Our search covers 11 crystals that contain ruthenium. The target is a bulk modulus of 169.3 GPa with a tolerance of 5.0 GPa. Each step is one calculation with PET-OMat-S in UPET. Earlier calculations give the volume per atom of each candidate. The table below lists these values.

\begin{tabular}{lrr}
\hline
candidate & structure & volume per atom (Å³) \\
\hline
Nb2Ru3N5 & R-3m & 10.22 \\
CoRhRu & I4mm & 12.86 \\
Ti2Al3NiRu4 & P4mm & 13.79 \\
Al5Co2Ru3 & C2/m & 12.86 \\
Y4MgScRu2 & R-3m & 22.81 \\
CoNi2RuSi8 & Cm & 13.66 \\
Ga2Ru3Sb2 & C2/m & 19.14 \\
Ni6PtRu & Pmm2 & 11.87 \\
Co2PdRuGe4 & Pm & 14.61 \\
Ru3Si2 & P-6m2 & 14.84 \\
Al6CoNiRu & Imm2 & 15.78 \\
\hline
\end{tabular}

In earlier results for crystals that contain ruthenium, crystals with a larger volume per atom mostly show a lower bulk modulus. The choice of candidate follows this trend. We start the search with Ga2Ru3Sb2 and obtain 101.5 GPa. The value is below the target. We therefore choose Ru3Si2, which has a smaller volume per atom of 14.84 Å³, and obtain 218.3 GPa. A linear estimate from the last two results points to a volume per atom of about 16.64 Å³. Among the remaining crystals, Al6CoNiRu is closest at 15.78 Å³, and it yields 115.6 GPa. In all, three runs were made, and none produced the crystal we were after. The rule that steered the search, read together with these results, places the wanted volume per atom between 14.84 Å³ and 15.78 Å³. No untried candidate has a value there. The closest was Ru3Si2, at 218.3 GPa.